The volume per atom of B3PN2 (I-4m2) is to be brought to 7.879 Å³, within 0.030 Å³. The required biaxial strain in the (100) plane is found by runs with PBEsol, done in Quantum ESPRESSO. No settings other than -2, -1, 0, +1 and +2 % can be used for the runs.

A first run at +1 % gives 7.729 Å³. The present value is too low. The side to search is set by a known relation: stretching a crystal usually gives it more volume. Accordingly +2 % is used. It yields 7.861 Å³. The result is close enough to 7.879 Å³, and the search is complete.